### Density among crystals that contain scandium

The aim is to find, among 12 crystals that contain scandium, one with a density of 4.3 g/cm³ within 0.1 g/cm³. Candidates are calculated one after the other with PBE in CP2K 2026.2. The mean atomic mass of each candidate is already known and is listed below.

```
candidate   structure  mean atomic mass (u)
ScInO3           C2/m                    42
ScN         rock salt                    29
Sc2ZnPt       Heusler                    88
Sc2GeSnO7          Cm                    36
ScAl6InN8        R-3m                    27
ScAl2N3        P6_3mc                    23
Sc3GaN4          R-3m                    33
ScInGeTe4       I-4m2                   106
ScInN2         P4/mmm                    47
LaScAl2O6         R32                    33
Sc2AlN3        I4/mmm                    26
Y3ScGaInN6         Cm                    48
```

For crystals that contain scandium, earlier results indicate that the density is mostly higher where the mean atomic mass is higher. The choice of candidates follows this.

1. The first candidate is ScInO3, with a density of 5.3 g/cm³.
2. This is too high, so a crystal with a lower mean atomic mass is next: ScAl2N3, with a mean atomic mass of 23 u. It gives 3.3 g/cm³.
3. Below the target, the search moves to a higher mean atomic mass and takes Sc2GeSnO7 (36 u). This gives 4.3 g/cm³.

This crystal satisfies the tolerance and is the one looked for, and the search concludes after three runs.